Our question is which of 9 point defects in crystals that contain nitrogen has a substitution energy equal to 5.909 eV, within a tolerance of 0.200 eV. We answer it by calculating one candidate at a time, with r2SCAN in the unnamed plane-wave code.

For each candidate, the change in volume per atom is known from earlier calculations and is shown below.

| candidate | crystal structure | defect | change in volume (%) |
|---|---|---|---|
| ZrHfTiN3 | Imm2 | C-doped, cell of 30 atoms | 0.6 |
| Ba2ZnAsN | P2_1/m | In-doped, cell of 40 atoms | 1.2 |
| Ti6CN5 | C2/m | B-doped, cell of 24 atoms | 1.4 |
| Zn2PN3 | Cmc2_1 | Sb-doped, cell of 36 atoms | 6.8 |
| Ga3AlN4 | P3m1 | O-doped, cell of 32 atoms | 1.2 |
| Ta4N5 | I4/m | S-doped, cell of 36 atoms | 2.4 |
| GaAlN2 | Cm | Cd-doped, cell of 36 atoms | 2.6 |
| Hf4TiC2N3 | R3m | Ta-doped, cell of 30 atoms | -0.9 |
| SrN6 | Fddd | S-doped, cell of 42 atoms | 2.5 |

Earlier results for point defects in crystals that contain nitrogen show that those with a larger change in volume per atom mostly have a higher substitution energy. We use this trend to guide our choice.

A first calculation is made for Ta-doped Hf4TiC2N3. The result is 0.638 eV.

This is too low, so we next choose a crystal with a larger change in volume per atom: Cd-doped GaAlN2, whose change in volume per atom is 2.6 %. It gives 6.094 eV.

This crystal therefore meets the target of 5.909 eV, and the search is complete. It took two runs.